My question here is simple: what shear strain between [110] and [001] brings the mean nearest-neighbour distance of AlAs (zinc blende) to 2.451 Å, give or take 0.002 Å? To find out, I ran PBE calculations in CP2K. I could only run the calculations at 0, +2.25, +4.5 and +6.75 %, so the answer has to come from those settings.

My first run, at 0 %, gives 2.484 Å. At the edge of the available range, the first setting gives a value above the target. The search is thus restricted to one side. Setting +4.5 % is tried next and yields 2.461 Å. Drawing a straight line through the last two results, I expect the target near +6.5 %. I ran the closest available setting, +6.75 %, and got 2.451 Å. Since this is within the tolerance, there was no need for another run.